Which of 8 crystals that contain bismuth had an effective electron mass of 0.18 mₑ, within 0.01 mₑ? We calculated one candidate after another with r2SCAN in VASP 6.6.1. Before these calculations, the crystal structures were relaxed with LDA. Earlier calculations had given the minimum direct gap for every candidate, as listed below.

| candidate | structure | minimum direct gap (eV) |
|---|---|---|
| YGaBiN3 | P3m1 | 0.774 |
| BiSeCl | Pnma | 2.056 |
| Ca2TaBiO6 | I4/m | 2.751 |
| BiSeI | Pnma | 1.838 |
| LaSc2BiO6 | P-3m1 | 2.631 |
| BiSeBr | Pnma | 1.963 |
| LuAl2BiO6 | P4/mmm | 3.407 |
| LaScAlBiO6 | R3 | 3.412 |

The choice was guided by earlier results for crystals that contain bismuth: a larger minimum direct gap mostly went with a larger effective electron mass. The first candidate was LaSc2BiO6, with an effective electron mass of 0.53 mₑ. To bring the value down, we picked YGaBiN3, with a smaller minimum direct gap of 0.774 eV, and obtained 0.18 mₑ. This was the crystal being looked for, and the search ended there.